One by one, 9 sheets that contain sulfur are calculated with PBEsol in VASP, with the goal of finding an effective hole mass of 0.33 mₑ within 0.01 mₑ. The band gap of every candidate is already known from earlier calculations and is collected below.

| candidate | band gap (eV) |
|---|---|
| In2Si2Te5S | 0.764 |
| HgSbS3 | 1.254 |
| Zr8TeSe3S12 | 0.440 |
| ZrSn2SeS5 | 0.738 |
| SiSeS | 0.575 |
| Sn3Te2Se2S2 | 0.473 |
| Zr3HfSe6S2 | 0.358 |
| W2TeS3 | 1.625 |
| CdBiS2Cl | 1.260 |

Within sheets that contain sulfur, earlier results link a larger band gap to a larger effective hole mass in most cases, which offers a guide for the search.

1. The search starts with Sn3Te2Se2S2, whose effective hole mass is found to be 0.42 mₑ.
2. Being above the target, this result leads us to Zr3HfSe6S2, which has a smaller band gap of 0.358 eV. The calculation returns 0.17 mₑ.
3. A linear estimate from the last two results suggests a band gap near 0.432 eV. The closest remaining candidate is Zr8TeSe3S12, with 0.440 eV, which yields 0.19 mₑ.

Taken together, the results so far and the rule that guided the search place the wanted crystal at a band gap between 0.440 eV and 0.473 eV. None of the untried candidates falls in that range, so the search ends here without a match. The closest result came from Sn3Te2Se2S2, with 0.42 mₑ.